This search concerns CaAl9Pt2 (P6/mmm). We want its strain normal to the plane to come to 2.781 %, within 0.300 %, by choosing the biaxial strain in the (0001) plane. Each setting is calculated with MACE-MPA-0 in MACE. Settings in between cannot be run. The allowed settings are -2, -1, +1 and +2 %.

We begin with +1 %. This gives -1.698 %.

So far the result is too low. Since a crystal that is stretched in a plane usually gets thinner across it, we move to -2 %. The result is 2.890 %.

The result agrees with 2.781 % within the tolerance. The search ends after two runs.

To hit exactly 2.781 %, the setting would be about -1.93 %. This follows from interpolation between the runs.